The aim here is to find the strain along [1-100] under uniaxial stress at which the volume per atom of Ga4TeSe3 (P3m1) comes to 25.96 Å³, within 0.02 Å³. Each step is a PBE+D3(BJ) calculation run in GPAW 26.7.0. Calculations are available only at -1.5, -0.75, 0, +0.75 and +1.5 %, so the answer has to be one of these settings.

The search opens with a run at -0.75 %, which gives 25.77 Å³. The value so far is too low. Since stretching a crystal usually gives it more volume, the next setting to try is +0.75 %, which gives 25.97 Å³. This lies within the tolerance, so 25.96 Å³ counts as reached after two runs in total. For the record, interpolating between the runs gives about +0.675 % as the setting for exactly 25.96 Å³.